Out of 12 crystals of three elements we seek one whose band gap is 1.014 eV to within 0.200 eV, computing the band gap for one candidate at a time with HSE06 in VASP. Lattice and atomic positions were taken from an earlier relaxation carried out with PBEsol.

The mean atomic mass of each candidate is already known and is listed below.

| candidate | structure | mean atomic mass (u) |
|---|---|---|
| BaLiH3 | cubic perovskite | 29 |
| Zn2TeS | P-4m2 | 73 |
| In2IBr | Amm2 | 109 |
| Zn2TeS | P6_3mc | 73 |
| Sc3BiO6 | R3 | 44 |
| SrHF | half-Heusler | 36 |
| In8AsP7 | Fmm2 | 76 |
| Mg3Ti2O7 | Cmc2_1 | 23 |
| MnRu3Ge4 | R3 | 81 |
| TaAlFe2 | Heusler | 80 |
| LaLuO3 | P3m1 | 72 |
| SnSiO4 | Pmn2_1 | 35 |

For crystals of three elements, earlier results suggest that the mean atomic mass and the band gap mostly move in opposite directions. Candidates with a higher mean atomic mass are therefore expected to have a smaller band gap.

1. The first candidate is SrHF, with a band gap of 5.898 eV.
2. The result lies above the target, which points to a higher mean atomic mass. The next candidate is In2IBr, with 109 u, and it gives 1.097 eV.

This crystal is the one that was looked for, so the search ends here.